## MoP (WC type): matching a target mean nearest-neighbour distance by adjusting the biaxial strain in the (0001) plane

The question here is at which biaxial strain in the (0001) plane the mean nearest-neighbour distance of MoP (WC type) reaches 2.430 Å, within 0.001 Å. We answer it with WC calculations in Quantum ESPRESSO. Runs can be done at -3, -2, -1 and 0 %, but not at any setting in between or beyond.

The search begins at 0 %, with a result of 2.444 Å. The value we have is too high, and we know that stretching a crystal usually moves its atoms apart. That points us to -1 %. This run gives 2.436 Å. From a straight line through the two latest results, the target should be reached at about -1.7 %. Running at -2 %, the nearest option, gives 2.430 Å. That is close enough to the target of 2.430 Å, so the search ends after three runs.